The task is to find, among 14 crystals of two elements, a crystal with a density of 4.0 g/cm³, give or take 0.2 g/cm³. Calculations with PBE, carried out in VASP 6.6.1, are made for one candidate after another. The mean atomic mass is already known for every candidate, and the table below lists it.

| candidate | structure | mean atomic mass (u) |
|---|---|---|
| KF | Cm | 29.05 |
| Al3Ir | P6_3/mmc | 68.29 |
| Cu2Cl | antifluorite | 54.18 |
| HgSb2 | cubic Laves | 148.04 |
| PtTe2 | cubic Laves | 150.09 |
| Nb2N | P-3m1 | 66.61 |
| Cs2Cl | R-3m | 100.42 |
| CsCu3 | Cu3Au type | 80.89 |
| Si2Sn5 | P-6m2 | 92.82 |
| BeSn2 | P-3m1 | 82.14 |
| Be4Se3 | F-43m | 38.99 |
| Zr2S3 | Cmc2_1 | 55.73 |
| Li2S | P1 | 15.31 |
| SrBe | WC type | 48.32 |

Since earlier results for crystals of two elements show that a higher mean atomic mass mostly goes with a higher density, the mean atomic mass of each candidate serves as a guide in choosing which one to try. The search begins with Cu2Cl, which yields 5.2 g/cm³. Since the value lies above the target, we turn to a crystal with a lower mean atomic mass, namely Be4Se3 with 38.99 u, and obtain 3.9 g/cm³. With that, the search is over, since this crystal matches the target within the tolerance after two runs.